### The electronic permittivity of crystals of 5 elements and the closest match to a target

Which of 12 crystals of 5 elements has an electronic permittivity of 7.61, within 0.20? The electronic permittivity is calculated with PBE in VASP, one candidate at a time. The following table lists the minimum direct gap for every candidate, taken from earlier calculations.

| candidate | structure | minimum direct gap (eV) |
|---|---|---|
| SrLaTlWO6 | F-43m | 2.49 |
| NaLaTi4Pb2O12 | P-42m | 1.81 |
| LuNbSiGeO8 | I-4m2 | 3.03 |
| Sr2Bi2BrClO4 | Amm2 | 3.39 |
| K2ZrAlBO6 | R3m | 3.46 |
| BaHfTiSnO6 | F-43m | 2.47 |
| SrCaTiSnO6 | I-4 | 2.85 |
| BaCaYAsO6 | F-43m | 3.41 |
| RbKAl2Ge2O8 | P3 | 3.81 |
| SrTiSnPbO6 | R3m | 2.91 |
| BaNa2MgP2O8 | P-3 | 5.30 |
| MgZnSiGeO6 | R3 | 3.44 |

For crystals of 5 elements, earlier results link a larger minimum direct gap to a lower electronic permittivity in most cases. The choice of the next candidate follows this trend. For the first candidate, BaNa2MgP2O8, the electronic permittivity comes out as 2.79. Since the value lies below the target, SrLaTlWO6 is chosen next for its smaller minimum direct gap of 2.49 eV. It yields 5.38. The result is too low. A crystal with a smaller minimum direct gap follows, NaLaTi4Pb2O12 at 1.81 eV, and gives 7.49. The result lies within the tolerance, so this crystal is the one sought. The search took three runs.